# Finding the biaxial strain in the (100) plane at which W2MoSi6 (C222) reaches a target density

We sought the biaxial strain in the (100) plane at which the density of W2MoSi6 (C222) reaches 8.9 g/cm³, within 0.1 g/cm³, using PET-OMat-S calculations in UPET. Only the settings -2.4, -1.2, 0, +1.2 and +2.4 % are accessible in the present set of runs.

A first calculation at 0 % results in 8.6 g/cm³. At this stage the result was too low. It is known that stretching a crystal usually lowers its density, so -2.4 % was chosen next, giving 8.9 g/cm³. No further settings were tried, as this value falls within the tolerance. The search thus required two runs.